Picking one of the phosphorus-doped crystals by its change in volume per atom

Among 12 phosphorus-doped crystals, find one with a change in volume per atom of -2.272 % (tolerance 0.090 %). Calculations: PET-MAD-S 1.6+D3(BJ) in UPET 0.3.1, one candidate per run. Here are the candidates with their distance to the site's neighbours, taken from earlier calculations:

| candidate | crystal structure | defect | mean distance to neighbours (Å) |
|---|---|---|---|
| Al2Ga3As5 | Cm | P-doped, cell of 30 atoms | 2.3785 |
| BiSb3Te6 | R3m | P-doped, cell of 30 atoms | 2.6489 |
| Zn6SeS5 | P3m1 | P-doped, cell of 48 atoms | 2.2708 |
| CdSe | zinc blende | P-doped, cell of 32 atoms | 2.4751 |
| Mo4Se5S3 | P3m1 | P-doped, cell of 36 atoms | 2.4256 |
| InTe | R3m | P-doped, cell of 28 atoms | 2.5354 |
| PtSnSe2S2 | Pm | P-doped, cell of 24 atoms | 2.4391 |
| HfSeS | P2/m | P-doped, cell of 24 atoms | 2.5120 |
| CdHgTeS | R3m | P-doped, cell of 28 atoms | 2.4712 |
| SiC | P6_3mc | P-doped, cell of 32 atoms | 2.1284 |
| WSeS | P-6m2 | P-doped, cell of 24 atoms | 2.4325 |
| TiS3 | P2_1/m | P-doped, cell of 32 atoms | 2.5410 |

Among phosphorus-doped crystals, those with a larger distance to the site's neighbours have mostly had a smaller change in volume per atom in earlier results. That guides which candidate to try. The first candidate is P-doped SiC, with a change in volume per atom of 3.793 %. Above the target. A larger distance to the site's neighbours is tried with P-doped BiSb3Te6 (2.6489 Å), which gives -2.260 %. This crystal fits, so the search stops.